Zn4SeS3 (Pm): tuning the band gap through the strain along [001] under uniaxial stress

The target is a band gap of 2.374 eV for Zn4SeS3 (Pm), with a tolerance of 0.007 eV. The setting to be varied is the strain along [001] under uniaxial stress. All runs use r2SCAN in GPAW 26.7.0. Runs are possible at -0.75, 0, +0.75 and +1.5 %, and at no other setting.

The first run, at +1.5 %, gives 2.325 eV. The value from the first run is too low. That run used the outermost setting, so nothing lies further in that direction. We therefore turn to 0 %, and obtain 2.396 eV. A linear estimate from the last two results points to about +0.46 %. We take the closest setting, +0.75 %, and obtain 2.360 eV. Neither 0 % nor +0.75 % gives a result within the tolerance, although the target of 2.374 eV lies between them. No other setting lies in between. The closest result is 2.360 eV, from +0.75 %. A straight line between the two points meets the target near +0.46 %.